### Which strain along [110] under uniaxial stress gives Ba2SnO4 (I4/mmm) the wanted volume per atom

I looked for the strain along [110] under uniaxial stress that brings the volume per atom of Ba2SnO4 (I4/mmm) to 16.53 Å³, within 0.01 Å³, using r2SCAN in the unnamed code and trying one setting after another. Bear in mind that the calculations can be set up at -1, 0, +1 and +2 % and at no other settings.

At +2 %, the first calculation came out at 16.62 Å³. The value so far was too high, and since stretching a crystal usually gives it more volume, the next setting had to lie on the side that corrects this. I chose 0 %, which gave 16.44 Å³.

A straight line through the last two runs reaches the target at about +1.0 %, and the nearest setting available is +1 %, which gave 16.53 Å³. Since this lies within the tolerance, the search was complete after three runs.